## Tuning the volume per atom of V2Mn2O7 (C2/m) by biaxial strain in the (100) plane

The volume per atom of V2Mn2O7 (C2/m) should reach 12.64 Å³ within 0.02 Å³. The biaxial strain in the (100) plane is varied to find the point. Method: r2SCAN, program: VASP 6.6.1. The choice is limited to 0, +1, +2 and +3 %. Runs at other settings are not possible.

First setting +3 %. The value comes out as 12.78 Å³.

The result is too high. From physics, stretching a crystal usually gives it more volume. That points to +1 % as the next setting. +1 % gives 12.53 Å³.

A straight line through the last two runs reaches the target at about +1.9 %. The nearest available setting is +2 %. It gives 12.65 Å³.

This is within the tolerance. The search ends here.